**A crystal with the wanted shear modulus among crystals that contain silver**

The question was which of these 10 crystals that contain silver has a shear modulus of 31.0 GPa, give or take 0.4 GPa. I ran the candidates one by one with PET-MAD-S 1.6+D3(BJ) in UPET 0.3.1. Below is what earlier calculations give for the formation energy of each candidate.

| candidate | formation energy (eV/atom) |
|---|---|
| AlCd2AgS4 (I-42m) | -0.916 |
| La6Ag2SiGeS14 (P3) | -1.907 |
| K4AgAuP2 (C2/m) | -0.543 |
| Ca2AgSb (Heusler) | -0.761 |
| NaAgSe (P4/nmm) | -0.666 |
| Al2Ag2TeSe3 (C2) | -0.634 |
| AlCd2AgSe4 (I-42m) | -0.733 |
| GaAgTeS (R3m) | -0.422 |
| CdAg2SiTe4 (I-42m) | -0.194 |
| AlCd2AgTe4 (I-42m) | -0.479 |

For crystals that contain silver, earlier results show a clear trend. A higher formation energy usually means a lower shear modulus. So I picked candidates with that in mind. The first candidate was GaAgTeS. Its shear modulus came out at 13.1 GPa. That is too low, so I picked a crystal with a lower formation energy: La6Ag2SiGeS14, at -1.907 eV/atom. It gave 31.1 GPa. That matches 31.0 GPa within the tolerance. This is the one. It took two runs.